Screening of crystals of space group C222_1 for a target density

Using MACE and MACE-MPA-0, the density of 8 crystals of space group C222_1 is calculated one candidate at a time until a value of 5.5 g/cm³ within 0.1 g/cm³ is found. For every candidate, the mean atomic mass is available in advance, as listed here.

| candidate | mean atomic mass (u) |
|---|---|
| Si3GeC2 | 30.2 |
| GaPO4 | 27.4 |
| AlGaBP3 | 33.4 |
| La3TaO7 | 64.5 |
| AlPO4 | 20.3 |
| TaAl3O7 | 34.0 |
| Ga3Sb2P | 80.6 |
| Si2Ge3Pb | 80.2 |

A trend is known from earlier results for crystals of space group C222_1: a higher mean atomic mass mostly goes with a higher density. It is applied here to guide the choice. For AlGaBP3, the first candidate, a density of 3.2 g/cm³ is obtained. A higher mean atomic mass is sought because the last value is too low. The candidate La3TaO7 (64.5 u) is taken and gives 6.9 g/cm³. As the last value lies above the target, TaAl3O7, with a lower mean atomic mass of 34.0 u, follows. It yields 5.4 g/cm³. This is the crystal that was looked for. The search is concluded after three runs.